This search looked for a crystal among 8 crystals that contain hydrogen whose minimum direct gap was 2.559 eV to within 0.080 eV. Each candidate was calculated separately with rSCAN in GPAW.

The following values of volume per atom, one per candidate, came from earlier calculations.

```
candidate	volume per atom (Å³)
LaAlH6 (R-3m)	9.6
LiH (rock salt)	8.0
RbH (rock salt)	26.7
CsH (rock salt)	32.2
KH (rock salt)	22.0
NaH (rock salt)	13.8
SrH2 (fluorite)	16.5
MgH4Cl2O2 (C2/m)	12.5
```

Earlier results for crystals that contain hydrogen showed that those with a larger volume per atom mostly had a smaller minimum direct gap. This guided the choice of candidates. Starting with NaH, the result was 5.181 eV. The value was too high. The search moved to a larger volume per atom with CsH (32.2 Å³), which gave 2.598 eV. This crystal was within the tolerance of the target, and the search ended after two runs.